## Screening of mercury-doped crystals by substitution energy

To identify which of 15 mercury-doped crystals had a substitution energy of 1.26 eV within 0.30 eV, the candidates were calculated individually with PBE in the unnamed plane-wave code.

The following table records the change in volume per atom of the candidates, taken from calculations made earlier.

```
candidate,crystal structure,defect,change in volume (%)
ScGaO3,Cm,"Hg-doped, cell of 30 atoms",2.775
ScAl2In3N6,P31m,"Hg-doped, cell of 36 atoms",0.424
AlAgSe2,I2_12_12_1,"Hg-doped, −1.5% biaxial strain in the (100) plane, cell of 32 atoms",1.411
Al2In5AsP6,Imm2,"Hg-doped, cell of 28 atoms",1.468
InCoCuSb,Pmn2_1,"Hg-doped, cell of 32 atoms",0.112
Al2GaInO6,Cm,"Hg-doped, cell of 30 atoms",5.292
InBO3,R-3c,"Hg-doped, cell of 40 atoms",4.567
In5As3P2,Imm2,"Hg-doped, cell of 30 atoms",-0.164
Ti2AlGa,Pmmm,"Hg-doped, cell of 32 atoms",0.911
Ag3Br2Cl,P-3m1,"Hg-doped, cell of 24 atoms",1.823
Zn2Al5,C2/m,"Hg-doped, cell of 35 atoms",1.510
AlGaCu2O4,P-3m1,"Hg-doped, cell of 32 atoms",2.674
InAg3O2,R-3m,"Hg-doped, cell of 24 atoms",-0.146
ZrHfAl4C5,R3m,"Hg-doped, cell of 33 atoms",2.767
AlGa3In2As6,P3m1,"Hg-doped, cell of 48 atoms",0.837
```

The choice of candidates was guided by earlier results for mercury-doped crystals, in which the substitution energy was mostly higher where the change in volume per atom was larger.

The first calculation, for Hg-doped InBO3, yielded 9.45 eV. Being too high, the result led to the choice of Hg-doped ScAl2In3N6, a crystal with a smaller change in volume per atom of 0.424 %, which yielded 3.32 eV. The value lay above the target, so the search moved to a smaller change in volume per atom. For Hg-doped In5As3P2, with -0.164 %, the calculation gave 1.22 eV. The value agreed with the target of 1.26 eV, so this crystal was taken as the one sought.